Suppose we want the mean nearest-neighbour distance of MgZnCd2Te4 (I-4) to be 2.746 Å, within 0.001 Å. At which biaxial strain in the (001) plane does this happen? We find out through calculations with PET-OMat-S, run in UPET 0.3.1. Only -1, -0.5, 0, +0.5 and +1 % are available as settings for the runs, and any answer must be chosen from among them.

Our first calculation, at -1 %, yields 2.743 Å. Because the current value is too low, we need to push it the other way. Here a basic physical fact helps: stretching a crystal usually moves its atoms apart. Following it, we choose 0 % and obtain 2.750 Å. A straight line through the last two runs reaches the target at about -0.57 %. The nearest setting available is -0.5 %, and it gives 2.746 Å. The run at -0.5 % gives 2.746 Å, which meets the target, and the search ends here after three runs.